Using GPAW with PBEsol, we change the biaxial strain in the (010) plane for FeIr2MoB2 (Pmn2_1) until its density lies within 0.02 g/cm³ of 13.88 g/cm³. You can run the calculation at -2, -1, 0, +1 and +2 %, but at no other setting.

A first calculation at −1 % yields 13.79 g/cm³. The value so far is too low. Since stretching a crystal usually lowers its density, the next setting is −2 %, which gives 13.88 g/cm³. That meets the target 13.88 g/cm³ within the tolerance. Search complete after two runs.